The question was which of 12 films with (001) faces has an electron affinity of 1.816 eV, within 0.200 eV. The electron affinity had to be calculated with r2SCAN in VASP for one candidate at a time. Before these calculations, the structures were relaxed with PBEsol.

Earlier calculations provide the band gap for all of the candidates, which I list here.

```
candidate	crystal structure	film	band gap (eV)
GeSnO4(001)	P2_1/c	10.2 Å	1.532
Li2CO3(001)	C2/c	11.2 Å	5.774
SrO(001)	rock salt	15.4 Å	2.980
TiMoN2O2(001)	C2/m	18.9 Å	1.594
CaTe(001)	rock salt	12.6 Å	2.063
ZnO(001)	rock salt	17.1 Å	1.399
KF(001)	rock salt	10.6 Å	6.059
OsSe2(001)	Pa-3	11.9 Å	0.260
AlPO4(001)	P2_1	4.5 Å	6.396
CaTiO3(001)	Pnma	8.0 Å	2.710
PbTe(001)	rock salt	19.3 Å	1.238
ZrHfO4(001)	P2_1	10.5 Å	2.693
```

To choose the next candidate, I relied on earlier results for films with (001) faces: those with a larger band gap mostly show a smaller electron affinity.

The first candidate was KF(001), for which the electron affinity came out as 0.310 eV. Since this falls short of the target, I turned to a crystal with a smaller band gap, namely Li2CO3(001) (5.774 eV), and obtained 0.692 eV. That is too low, so I took a crystal with a smaller band gap next: SrO(001), with a band gap of 2.980 eV. It gave 0.748 eV. This value is too low. A smaller band gap was called for, so I chose TiMoN2O2(001), at 1.594 eV, which gave 5.019 eV. On a straight line through the two latest results, the target corresponds to a band gap of about 2.633 eV. Among the remaining crystals, ZrHfO4(001) is closest at 2.693 eV. It gave 1.193 eV. As the value was too low, I moved to CaTe(001), whose band gap of 2.063 eV is smaller. It gave 2.824 eV. I regret that the search ended without finding a crystal that meets the requirement. By the rule that guided it and by the results obtained, the band gap of the wanted crystal should fall between 2.063 eV and 2.693 eV. No untried candidate lies in that interval. Of all the crystals computed, ZrHfO4(001) came closest, with 1.193 eV.